Which biaxial strain in the (0001) plane gives InAgBr2 (P-3m1) a minimum direct gap of 1.63 eV, to a tolerance of 0.01 eV? Runs with PBE in GPAW settle the question. Runs can be performed only at 0, +1.5, +3 and +4.5 %.

The initial run is made at 0 % and gives 1.70 eV. At the extreme setting used first, the value was too high. This leaves only the settings on one side to be tried. The run at +3 % gives 1.56 eV. From the last two runs, a linear estimate puts the target at about +1.5 %. At +1.5 %, the nearest setting to this, the result is 1.63 eV. This falls within the tolerance of the target, so the search ends.